We seek, among 9 crystals that contain silver, a crystal whose minimum optical phonon frequency is 71 cm⁻¹, to within 4 cm⁻¹. Candidates are calculated one after another with PET-OMat-S in UPET. For each candidate, the bulk modulus is already known from previous calculations. The table below shows these values.

| candidate | bulk modulus (GPa) |
|---|---|
| Cs3KAg2Sb2 (Pm) | 13.3 |
| CoCuAgMo (F-43m) | 169.3 |
| Al4Ni2AgRu (P4/mmm) | 150.4 |
| SrGaAg2 (R-3m) | 41.6 |
| LiIn2AgS4 (I-4) | 42.8 |
| Ag3AsSe4 (I-42m) | 44.5 |
| TiCoCuAg (P4mm) | 125.3 |
| CdCuAgSnSe4 (I-4) | 48.5 |
| Ag2SiTe3 (Cmc2_1) | 37.8 |

Among crystals that contain silver, a higher bulk modulus has mostly gone with a higher minimum optical phonon frequency in earlier results. The search uses this to choose among the candidates. The search starts with Ag2SiTe3. The result is 20 cm⁻¹. The result falls short of the target. We therefore turn to TiCoCuAg, whose bulk modulus of 125.3 GPa is higher. Its value is 121 cm⁻¹. The next candidate, CdCuAgSnSe4, has a lower bulk modulus of 48.5 GPa, since the last result was too high. It gives 35 cm⁻¹. After three runs, the search has not found the wanted crystal. The results and the guiding rule place its bulk modulus between 48.5 GPa and 125.3 GPa, with 71 cm⁻¹ as the aim. No untried candidate falls in this interval. The nearest value came from CdCuAgSnSe4, with 35 cm⁻¹.